This example shows how to search for the pressure that brings the minimum direct gap of Ba2PbO4 (I4/mmm) to 2.37 eV, within 0.04 eV. Each run is a PBE calculation in VASP. Only the following settings are available for the runs: 0, 5, 10, 15 and 20 GPa.

We begin at 0 GPa, which gives 1.52 eV. Because the first run was already at an extreme setting and came out too low, only settings in the other direction remain. We therefore move to 5 GPa, which gives 1.77 eV. A straight line through the last two runs reaches the target at about 17.0 GPa. The nearest setting available is 15 GPa, which gives 2.20 eV. The last two runs define a straight line, which crosses the target near 19.0 GPa. The closest setting on offer is 20 GPa. It gives 2.38 eV. That falls within the tolerance, and the search is complete.